We look for the pressure that brings the lattice parameter a of TaNb6N7 (R-3) to 8.2018 Å, allowing a deviation of 0.0040 Å. Each run uses PBEsol in the unnamed code. Only the settings 0, 3, 6 and 9 GPa are available for the runs, so the answer has to be one of these.

We start at 0 GPa. The result is 8.2235 Å. The value so far is too high. Since pressure usually shortens the lattice parameters, the next setting to try is 3 GPa, which gives 8.1995 Å. At 3 GPa, the value is 8.1995 Å, which meets the target of 8.2018 Å. The search took two runs.